The question for MnFe2 (C2/m) is which biaxial strain in the (001) plane gives a maximum atomic spin moment of 1.488 μB within 0.006 μB. Runs with PBEsol in VASP 6.6.1 settle it. Runs are possible only at -0.75, 0, +0.75 and +1.5 %, so the answer is limited to these settings.

Starting from 0 %, the calculation returns 1.449 μB. The result falls short of the target. To find the direction, we run at -0.75 % and obtain 1.408 μB. A linear estimate from the last two runs puts the target near +0.71 %. We run at +0.75 %, the closest available setting, and obtain 1.490 μB. This is within the tolerance, so the search stops here.